From 10 crystals that contain oxygen, find one with a density of 7.22 g/cm³, to within 0.10 g/cm³. Candidates are calculated singly with LDA in VASP 6.6.1.

The mean atomic mass of each candidate is already known:

| candidate | structure | mean atomic mass (u) |
|---|---|---|
| TiMnO4 | Cmmm | 27.80 |
| Ba3HfO5 | I4/mcm | 74.50 |
| Hf2TiWO8 | Cmmm | 59.72 |
| LaAgTeO | P3m1 | 97.59 |
| YScTa2O8 | P2 | 51.98 |
| Sr2CoWO6 | I4/m | 51.40 |
| GeO2 | P2_13 | 34.88 |
| YSc2AlO6 | R3 | 30.18 |
| AgRuO3 | Fd-3m | 51.39 |
| TiIn2NiO6 | P-6m2 | 43.22 |

Since earlier results for crystals that contain oxygen mostly pair a higher mean atomic mass with a higher density, this trend directs the search.

Candidate one, YScTa2O8, has a density of 7.44 g/cm³.

To bring the value down, AgRuO3 is taken next, since its mean atomic mass is lower (51.39 u). The result is 7.06 g/cm³.

Too low. Next is Sr2CoWO6, chosen for its higher mean atomic mass of 51.40 u, and it gives 7.27 g/cm³.

Match found. The search is complete after three runs.